Goal: a minimum direct gap of 4.1 eV, to within 0.1 eV. The candidates are 13 crystals with the wurtzite structure. TPSS calculations in VASP are run for one at a time. We start from earlier calculations. They give the following mean nearest-neighbour distance for the candidates.

| candidate | mean nearest-neighbour distance (Å) |
|---|---|
| ZnO | 1.991 |
| SiSn | 2.618 |
| BeO | 1.653 |
| CdSe | 2.683 |
| GaN | 1.960 |
| ZnS | 2.351 |
| SiC | 1.887 |
| GeC | 1.973 |
| CdS | 2.569 |
| AlN | 1.896 |
| ZnSe | 2.473 |
| AlSb | 2.685 |
| InP | 2.573 |

Earlier results for crystals with the wurtzite structure show a trend. Those with a larger mean nearest-neighbour distance mostly have a smaller minimum direct gap. This guides the choice. For BeO, the first candidate, the calculation gives 7.5 eV. That is too high. So a crystal with a larger mean nearest-neighbour distance comes next: ZnS, whose mean nearest-neighbour distance is 2.351 Å. It gives 2.3 eV. Draw a straight line through the last two results. It reaches the target near a mean nearest-neighbour distance of 2.109 Å. The closest remaining candidate is ZnO (1.991 Å), which gives 0.8 eV. ZnO did not follow the trend. Its result lies further from the target. Clearly mean nearest-neighbour distance is only part of the picture. The search goes on. To bring the value up, SiC is chosen (mean nearest-neighbour distance 1.887 Å, smaller). Result: 4.0 eV. The search ends with SiC. Its value of 4.0 eV lies within the tolerance. Total: four runs.